**Crystals that contain carbon: a search on maximum atomic spin moment**

Which of 10 crystals that contain carbon gives a maximum atomic spin moment of 3.12 μB? We accept results within 0.07 μB. Calculations use LAK in VASP 6.6.1, one candidate at a time. All calculations start from structures relaxed with PBE. Earlier calculations cover the density of states near the Fermi level of each candidate. The values are collected in this table.

| candidate | structure | DOS within 0.2 eV of the Fermi level (states/eV per atom) |
|---|---|---|
| Al2Fe3Mo3C2 | P-4m2 | 0.58 |
| Mn3SnC | Pm-3m | 0.54 |
| FePbCO2 | P4/mmm | 0.13 |
| FeBC | P6_3mc | 0.12 |
| BaFeCO2 | P4/mmm | 0.15 |
| CrMoC2 | P4/mmm | 0.33 |
| MnBC | P-6m2 | 0.14 |
| CaFeCO2 | P4/mmm | 0.19 |
| TiW3CN3 | P3m1 | 0.34 |
| TmAg2B2C | I4/mmm | 0.86 |

For crystals that contain carbon, earlier results link density of states near the Fermi level and maximum atomic spin moment. As the density of states near the Fermi level rises, the maximum atomic spin moment usually falls. The choice follows that link.

For Al2Fe3Mo3C2, the first candidate, we get 2.68 μB. Since the value is too low, we look for a lower density of states near the Fermi level. Mn3SnC has 0.54 states/eV per atom. It gives 3.05 μB. The result is close enough to the target. So this crystal is the one we wanted.